**Determination of the share of As replaced by Sb at which BaPd2AsP (Cmm2) attains a specified mean nearest-neighbour distance**

At what share of As replaced by Sb does the mean nearest-neighbour distance of BaPd2AsP (Cmm2) reach 2.642 Å, within 0.002 Å? Calculations with PET-OMAD-S in UPET 0.3.1 are used to answer this. The settings open to calculation are restricted to 0, 33.3, 66.7 and 100 %.

Starting at 100 %, one obtains 2.683 Å. At the extreme setting used first, the value was too high. This leaves only the settings on one side to be tried. The run at 33.3 % gives 2.645 Å. Further along in the same direction, at 0 %, the result is 2.641 Å. The result meets the target within the tolerance, and the search stops here, after three runs. The runs, interpolated, put exactly 2.642 Å at a setting of about 8.3 %.

The complete sequence of runs is tabulated below.

```
share replaced (%)	mean nearest-neighbour distance (Å)
100	2.683
33.3	2.645
0	2.641
```